We have 14 films that contain caesium and want one whose surface energy is 0.074 J/m², give or take 0.007 J/m². The surface energy is calculated with PET-OMat-S in UPET, one candidate at a time.

Here is the mean nearest-neighbour distance of every candidate, as found in earlier calculations.

```
candidate           crystal structure    film  mean nearest-neighbour distance (Å)
CsVAs2Te7(100)                     C2  15.9 Å                                 2.72
Cs2SnI6(111)                    Fm-3m  13.9 Å                                 3.18
Cs2SnI4Br2(110)                  Imm2   6.9 Å                                 3.03
Cs2Mo(001)                       Pnma  18.9 Å                                 4.09
CsI(001)                    rock salt  15.6 Å                                 3.90
Cs2PtC2(11-20)                  P-3m1   5.8 Å                                 2.17
Cs2CdCl4(100)                  I4/mmm  13.4 Å                                 2.89
CsLaSi4(110)                   C222_1   6.7 Å                                 2.69
CsRb3CuIrC4(11-20)               P3m1  10.9 Å                                 2.12
CsAuBr3(100)                   I4/mmm   7.9 Å                                 2.75
CsCuO(100)                       Cmcm  11.8 Å                                 2.22
Cs4PBr(11-20)                    R-3m   9.4 Å                                 3.47
Cs2NaInCl6(110)                 Fm-3m  14.8 Å                                 2.79
CsRbPtCl6(110)                  F-43m  14.7 Å                                 2.62
```

We lean on earlier results for films that contain caesium, in which a larger mean nearest-neighbour distance mostly goes together with a lower surface energy.

The search opens with CsLaSi4(110). Its surface energy is 0.046 J/m². The result is below the target, so the next pick has a smaller mean nearest-neighbour distance. That is CsRbPtCl6(110), with 2.62 Å, and it gives 0.076 J/m². This is the one we were looking for, found after two runs.